NaCO2 (P2_1/c): the strain along [010] under uniaxial stress needed for a target band gap

This search finds the strain along [010] under uniaxial stress that gives NaCO2 (P2_1/c) a band gap of 3.270 eV, within 0.004 eV. Each run is a PBEsol calculation in VASP. No setting other than -1, -0.5, 0, +0.5 and +1 % can be run.

A first calculation at 0 % returns 3.308 eV.

The value lies above the target. With one point the direction is unknown, so a second run follows at +0.5 %, giving 3.288 eV.

A straight line through the last two runs reaches the target at about +0.95 %. The nearest available setting, +1 %, gives 3.268 eV.

This is within the tolerance, so the search ends.